At which pressure does CdHgTeS (R3m) attain a lattice parameter c of 21.42 Å, within a tolerance of 0.01 Å? Calculations with PBEsol in VASP are used to answer this. The set of admissible settings is restricted to 0, 0.5, 1 and 1.5 GPa.

The search begins at 0 GPa, where the result is 21.48 Å. The present value is too high. As pressure usually shortens the lattice parameters, the appropriate next setting is 1 GPa. The calculation at this setting gives 21.36 Å.

On a linear estimate from the last two runs, the target lies near 0.50 GPa. The closest setting available is 0.5 GPa, and the result there is 21.42 Å. The deviation from 21.42 Å is within the tolerance. The search is therefore complete after three runs.